To find which of 15 films that contain aluminium has a band gap of 1.113 eV within 0.090 eV, I calculated the candidates one by one using the unnamed code at the r2SCAN level. The table below lists the mean nearest-neighbour distance of each candidate, taken from earlier calculations.

```
candidate          crystal structure                    film  mean nearest-neighbour distance (Å)
Al2SbP(11-20)                   P3m1                  10.2 Å                                 2.42
Al2InN3(11-20)                  P3m1                   4.9 Å                                 1.87
AlB2(10-11)                   P6/mmm                  14.2 Å                                 1.91
Th2Al(101)                    I4/mcm                  11.2 Å                                 3.06
Al3Cu2(010)                        –  9 Å, Al at the surface                                 2.51
Al2RhRu(110)                  P4/mmm                  10.5 Å                                 2.55
Al2Cu2Pt(001)                   C2/m                   4.5 Å                                 2.49
ScZnAlO4(11-20)                  R3m                   8.0 Å                                 1.89
Al3Ga3Sb2As4(010)                 Cm                  18.8 Å                                 2.48
Y2Sc3AlN6(010)                  C2/m                   9.7 Å                                 2.09
Al2In2P3N(11-20)                P3m1                   7.7 Å                                 2.25
AlGa4P5(11-20)                   R3m                   3.9 Å                                 2.28
Al2PN(11-20)                    P3m1                   8.7 Å                                 1.97
TaAlCo2(110)                 Heusler                   4.2 Å                                 2.42
AlGa3Pt2(001)                      –  8 Å, Al at the surface                                 2.55
```

In earlier results for films that contain aluminium, those with a larger mean nearest-neighbour distance mostly had a smaller band gap. I relied on this when choosing the next candidate.

A first calculation for Al3Cu2(010) gave 0.000 eV. To bring the value up, I chose Y2Sc3AlN6(010), whose mean nearest-neighbour distance is smaller at 2.09 Å. Its result was 1.057 eV. With this result inside the tolerance, this crystal is the one sought, found after two runs.